Which of 15 crystals of space group Imma has a volume per atom of 11.3 Å³, within 0.2 Å³? We calculate the volume per atom with PBE+U in VASP 6.6.1, one candidate at a time. Each candidate is listed with its mean atomic mass, which is known beforehand.

| candidate | mean atomic mass (u) |
|---|---|
| LiNiSiO4 | 22.53 |
| LiCoSbO4 | 35.95 |
| RbMgVF6 | 30.52 |
| NaMnFeO4 | 28.25 |
| VAlFeO4 | 28.25 |
| KZnNi2F7 | 32.26 |
| CsGaFeF6 | 41.39 |
| RbZnCrF6 | 35.20 |
| RbMgFeF6 | 31.07 |
| V2SeO4F2 | 31.43 |
| CsAlFeF6 | 36.64 |
| CsVZnF6 | 40.36 |
| KTiFeF6 | 28.53 |
| CsCrFeF6 | 39.42 |
| LiScVO4 | 23.83 |

Among crystals of space group Imma, a higher mean atomic mass has mostly gone with a larger volume per atom in earlier results. This guides which candidate to try next. RbZnCrF6 is the first candidate. Its result is 16.0 Å³. The result lies above the target, so we pick LiScVO4, whose mean atomic mass of 23.83 u is lower. Its result is 11.4 Å³. LiScVO4 meets the target with 11.4 Å³, after two runs.